The question was at which biaxial strain in the (010) plane the mean nearest-neighbour distance of TaWSi4 (C2/m) comes to 2.636 Å, within 0.001 Å. We answered it with PBE calculations in Quantum ESPRESSO. Runs can be performed at -1.2, 0, +1.2 and +2.4 %, and at no other setting.

The starting point was +2.4 %, which gave 2.666 Å.

So far the result is too high. It is known that stretching a crystal usually moves its atoms apart. The search therefore moves to +1.2 %. There the value is 2.658 Å.

Drawing a straight line through the last two results gives about -2.1 % for the target. The closest setting available, -1.2 %, gave 2.636 Å.

This meets the tolerance. In total, the search required three runs.